Choosing the biaxial strain in its plane that gives Bi2Te2Se (single layer) a target minimum direct gap

Problem: at which biaxial strain in its plane does the minimum direct gap of Bi2Te2Se (single layer) reach 2.18 eV, within 0.01 eV? We answer this with PBE0@PBE calculations in GPAW 26.7.0. All geometries come from an earlier relaxation with PBEsol. Calculations are available only at the following settings: -0.8, 0, +0.8 and +1.6 %.

We begin at -0.8 % and obtain 2.29 eV. Our first choice was an extreme setting, and it produced a value that is too high. Only one side of the range is left to search. Running 0 % gives 2.26 eV.

Fitting a straight line to the last two results puts the target at roughly +2.13 %. Running at +1.6 %, the nearest setting, gives 2.18 eV. We have reached the target of 2.18 eV within the tolerance, so we stop.